### Crystals of three elements screened for a given density

The question is which of 13 crystals of three elements has a density of 6.053 g/cm³, within 0.300 g/cm³. The density is calculated for one candidate at a time with PBEsol in the unnamed code. For each candidate, the mean atomic mass is known beforehand. These values are listed here.

| candidate | mean atomic mass (u) |
|---|---|
| Zr3TiN4 (I4/mmm) | 47.2 |
| AlGa7Pt4 (P-43m) | 107.9 |
| HgZnTe2 (R3m) | 130.3 |
| CoNiPt4 (P4/mmm) | 149.7 |
| Ti5AlSb2 (I4/mcm) | 63.7 |
| TiNbSe4 (Cmmm) | 76.1 |
| ZrSiO4 (Pmc2_1) | 30.6 |
| MgCd3Te4 (R3m) | 109.0 |
| TaNb6N7 (R-3) | 59.7 |
| Ge3Sn3P8 (P-6) | 58.7 |
| Cd2PCl (R3m) | 72.8 |
| K2Al3Ga3 (R3m) | 46.0 |
| Sc7AlN8 (C2/m) | 28.4 |

Among crystals of three elements, a higher mean atomic mass has mostly been found together with a higher density in earlier results. The choice of the next candidate was guided by this. The first candidate is Sc7AlN8, for which 4.353 g/cm³ is obtained. The value lies below the target, and a candidate with a higher mean atomic mass is taken: K2Al3Ga3 (46.0 u), which gives 3.517 g/cm³. Against the rule of thumb, K2Al3Ga3 led further from the target, which shows that more than the mean atomic mass matters. The search is continued nonetheless. With the result below the target, Ti5AlSb2 is calculated next, as its mean atomic mass of 63.7 u is higher. This yields 6.097 g/cm³. With this, the sought crystal is found, and no further candidates were calculated.